A target volume per atom among crystals that contain chlorine

The question is which of 10 crystals that contain chlorine has a volume per atom of 29.42 Å³, within 0.80 Å³. The volume per atom is calculated one candidate at a time with PBE in VASP 6.6.1. Each candidate's mean atomic mass is already known. The table below shows these values.

| candidate | mean atomic mass (u) |
|---|---|
| Tl3BiSbCl9 (P3m1) | 90.2 |
| Cs2Ba2Br3Cl3 (P-4m2) | 88.7 |
| Cd2ClOF (Cmme) | 59.1 |
| Pb2SbCl (P3m1) | 142.9 |
| Cs2SnI3Cl3 (Fmm2) | 96.8 |
| NaCl (P6_3/mmc) | 29.2 |
| Ba3SrCl4O2 (Cm) | 67.3 |
| Y4PClO4 (P2/m) | 48.6 |
| Rb2SnPbCl6 (P4/mmm) | 71.0 |
| K2PtCl6 (Fm-3m) | 54.0 |

Within crystals that contain chlorine, the mean atomic masses and volumes per atom from earlier results mostly rise together. A higher mean atomic mass thus points to a larger volume per atom. This guides which candidate is tried next.

1. The calculation for Tl3BiSbCl9 comes first. It yields 34.92 Å³.
2. The value is above the target. The next candidate needs a lower mean atomic mass. Rb2SnPbCl6 has 71.0 u and gives 36.15 Å³.
3. For Rb2SnPbCl6, the result went the wrong way. The mean atomic mass alone does not determine the outcome. The next candidate, Y4PClO4, has a lower mean atomic mass (48.6 u), as the last result was too high. It gives 17.05 Å³.
4. The target is estimated at a mean atomic mass of about 63.1 u by a straight line through the last two points, and Cd2ClOF, with 59.1 u, is the closest remaining choice. It gives 23.72 Å³.
5. A straight line through the last two results puts the target at a mean atomic mass of about 68.1 u. Of the crystals left, Ba3SrCl4O2 comes nearest with 67.3 u, and it gives 29.27 Å³.

The tolerance is met by this crystal. The search took five runs in total.